Using PET-MAD-S 1.6 in UPET, we calculate the uniaxial stress of Ga4AsP3 (P-43m) at several settings of the strain along [110] under uniaxial stress, looking for the one that gives -1.5 GPa within 0.3 GPa. Runs are available at -2.4, -1.2, +1.2 and +2.4 % and at no other settings.

We start at -2.4 % and get -3.1 GPa. It helps to recall that more stretching needs more tensile stress. With the value too low, this points us toward -1.2 %, which gives -1.5 GPa. That is within the tolerance, and no further runs are needed.